We searched 12 crystals of space group P3m1 for one with a volume per atom of 11.49 Å³, within 0.50 Å³, calculating the volume per atom of each candidate in turn with PBEsol in VASP 6.6.1.

The mean atomic mass of each candidate was already known and is listed below.

| candidate | mean atomic mass (u) |
|---|---|
| ScIn3N4 | 55.7 |
| Ce2AsN | 92.3 |
| ScAgSO | 50.2 |
| GaCuSe2 | 72.8 |
| Zr2TaSiC2 | 69.3 |
| ZnHgS2 | 82.5 |
| HfSi4GeC6 | 36.3 |
| Si3SnC4 | 31.4 |
| MgZn2BeTe4 | 84.3 |
| InAgSn | 113.8 |
| ZrNb2Mo3N6 | 54.1 |
| NiPb2TeSe2 | 126.4 |

The choice of the next candidate followed earlier results for crystals of space group P3m1, in which a higher mean atomic mass was mostly accompanied by a larger volume per atom.

First, MgZn2BeTe4 was calculated, giving a volume per atom of 27.74 Å³.

Since the value was too high, the next candidate had a lower mean atomic mass. This was Si3SnC4, with a mean atomic mass of 31.4 u, and it gave 11.67 Å³.

This was the crystal in question, found after two runs.